## The biaxial strain in the (001) plane at which GaSb (zinc blende) reaches the wanted mean nearest-neighbour distance

The mean nearest-neighbour distance of GaSb (zinc blende) should come to 2.691 Å, within 0.002 Å. I searched for the biaxial strain in the (001) plane that does this, using PBE in ABINIT 10.8.3. The calculations can only be done at -3.6, -2.4, -1.2 and 0 %, so those are the values to pick from.

The first run, at -2.4 %, gave 2.667 Å.

The value is too low. From physics, stretching a crystal usually moves its atoms apart. So the next run uses 0 %. The result is 2.691 Å. This lies within the tolerance of the target. The search took two runs.